### PdPtSi2 (Pmc2_1): adjusting biaxial strain in the (010) plane to reach a target density

Target: a density of 9.80 g/cm³ for PdPtSi2 (Pmc2_1), with a tolerance of 0.02 g/cm³. The setting to vary is the biaxial strain in the (010) plane, and the calculations use r2SCAN in VASP. The settings available for the runs are 0, +1.2, +2.4 and +3.6 %, and no others.

We start at 0 % and get 9.93 g/cm³.

The current value is too high. From physics, stretching a crystal usually lowers its density. That points us to +1.2 %, and the run gives 9.81 g/cm³.

The value lies within the tolerance of the target, so no further runs are needed.